For MoN (P6_3mc), the strain along [0001] under uniaxial stress giving a volume per atom of 9.782 Å³, within 0.005 Å³, is located through PET-OMAD-S calculations in UPET. Only the following settings are available for runs: -4.5, -3, -1.5 and 0 %.

A first calculation at -4.5 % yields 9.710 Å³.

Stretching a crystal usually gives it more volume. As the value is too low, -1.5 % is the next setting to try. It gives 9.781 Å³. That meets the target within the tolerance. The search stops here after two runs.